The transverse strain of Ga5InAs2N4 (Cm) should come to 0.469 %, within 0.080 %. I search over the strain along [010] under uniaxial stress, with PBEsol in VASP 6.6.1. I have no settings other than -3, -1.5, +1.5 and +3 % to work with.

Starting point +1.5 %. Result: -0.397 %. Current result: too low. Because a crystal that is stretched in one direction usually shrinks across it, the next setting is -1.5 %. It gives 0.437 %. This is close enough to 0.469 %. The search ends after two runs.